For ZnTe (zinc blende), the task is to tune the share of Te replaced by O until the heat capacity at 300 K is 23.79 J/(K·mol of atoms), within 0.20 J/(K·mol of atoms). Each setting is calculated with PET-OMAD-S in UPET. We can run the calculation at 0, 25, 75 and 100 %, but not at settings between these values.

Our first calculation was done at 0 %. It gives 24.18 J/(K·mol of atoms). The first run already used the setting at the end of the range, and its value came out too high. Only settings on one side remain, so the next run used 25 %, which gave 23.67 J/(K·mol of atoms). This lies close enough to the target value of 23.79 J/(K·mol of atoms), so no further runs are needed.